We look for a crystal among 16 crystals of space group P4/mmm whose entropy at 298 K is 38.4 J/(K·mol of atoms), to within 1.0 J/(K·mol of atoms). Each candidate is calculated separately with PET-OMAD-S, using UPET 0.3.1.

For every candidate, the mean atomic mass is known beforehand. It is given in the following table.

```
candidate  mean atomic mass (u)
ScAlN2                     25.0
CuPt                      129.3
CaPbF4                     53.9
La2PTe                    109.1
ZnPt                      130.2
SrCaF4                     33.9
SrCaO2                     39.9
CuRu                       82.3
NbAlRu2                    80.5
AuPt                      196.0
TiRu6Mo                    93.8
K2PtBr4                    84.7
NaAgCl2                    50.4
Ti2CN                      30.4
ScAlRh2                    69.4
Hg2Pd                     169.2
```

Among crystals of space group P4/mmm, a higher mean atomic mass mostly goes with a higher entropy at 298 K, as earlier results show. We use this to choose which candidate to calculate.

The first candidate is AuPt. Its entropy at 298 K comes out as 42.8 J/(K·mol of atoms). We are above the target and go to a lower mean atomic mass: the calculation for ZnPt, with a mean atomic mass of 130.2 u, yields 37.8 J/(K·mol of atoms). That meets the target of 38.4 J/(K·mol of atoms), so the search stops with this crystal.